# Which of the crystals that contain selenium has the density we want

Which of 16 crystals that contain selenium has a density of 6.60 g/cm³, to within 0.20 g/cm³? To find out, the density is calculated for one candidate at a time with PBE in VASP. The candidates and their known values of mean atomic mass are these:

```
candidate	structure	mean atomic mass (u)
FeSe	rock salt	67
Cd6Te4SeS	C222	108
CaY2Se4	spinel	76
InAgSeO	P3m1	79
Mg3Se2S	P-6m2	44
PbSe	wurtzite	143
Zr2InSe3	P-3m1	89
YHSe	P-6m2	56
Cd8Se3S5	P3m1	81
Ta2Se5	P2/m	108
Cd3Pb2TeSe4	Cm	120
TlSe	CsCl type	142
HgSbSe2	R-3m	120
Ge2Sn2TeSe3	Pmmm	93
LuAuSeS	R3m	121
In2SeS2	C2	75
```

Previous results for crystals that contain selenium suggest a useful rule: where the mean atomic mass is higher, the density is mostly higher too. The search makes use of this.

We start with Cd3Pb2TeSe4, which gives 5.73 g/cm³.

To bring the value up, the next choice has a higher mean atomic mass: PbSe, at 143 u, giving 6.46 g/cm³.

That settles it: this is the crystal that meets the target of 6.60 g/cm³.